For GeSn (zinc blende), we look for the thickness of a hydrogen-capped film with (110) faces at which the band gap comes to 1.25 eV, allowing a deviation of 0.05 eV. Each run uses r2SCAN in GPAW 26.7.0. The crystal structures used here had previously been relaxed with PBEsol. Calculations are available only at the following settings: 4.3, 6.5, 8.6 and 10.8 Å.

Starting at 8.6 Å, the calculation yields 1.00 eV.

Because the result is too low and one run gives no direction, we add a run at 6.5 Å, which yields 1.24 eV. Since this result is within the tolerance of the target, no further run is needed.